Task: search 16 films that contain tungsten for an ionisation energy of 7.7 eV within 0.1 eV, running PBE in VASP 6.6.1 for one candidate at a time.

From earlier calculations, the candidates have the following values of mean nearest-neighbour distance.

| candidate | crystal structure | film | mean nearest-neighbour distance (Å) |
|---|---|---|---|
| WO3(100) | P4/ncc | 8.0 Å | 1.79 |
| TaWCO(11-20) | P3m1 | 6.1 Å | 2.01 |
| Zr2WO6(010) | – | 8 Å, W at the surface | 1.97 |
| MgWO4(001) | P2/c | 10.0 Å | 1.85 |
| BaWO4(001) | I4_1/a | 6.5 Å | 1.96 |
| NiWO4(001) | P2/c | 9.9 Å | 1.86 |
| WSiN2(11-20) | P3m1 | 4.3 Å | 1.84 |
| La2WO6(11-20) | R-3 | 9.6 Å | 2.02 |
| CaWO4(001) | I4_1/a | 8.6 Å | 1.91 |
| ZnWO4(001) | P2/c | 7.5 Å | 1.85 |
| ZrWN2O2(010) | Pc | 10.2 Å | 1.94 |
| WPbO4(001) | I4_1/a | 9.2 Å | 1.94 |
| WMoN2(11-20) | P3m1 | 5.9 Å | 1.97 |
| Li4WO4(101) | I4/m | 8.8 Å | 1.89 |
| HgWTeO6(100) | P-42_1m | 5.3 Å | 1.85 |
| AlGaWO6(100) | P-42_1m | 9.2 Å | 1.86 |

For films that contain tungsten, earlier results show that those with a larger mean nearest-neighbour distance mostly have a lower ionisation energy, so the choice follows mean nearest-neighbour distance. Candidate 1 is La2WO6(11-20), which gives 5.8 eV. Since the value is too low, ZrWN2O2(010) follows, its mean nearest-neighbour distance being smaller at 1.94 Å. It yields 7.1 eV. To bring the value up, we choose a smaller mean nearest-neighbour distance. CaWO4(001) has 1.91 Å and gives 7.6 eV. The search ends here: this crystal is the one sought, after three runs.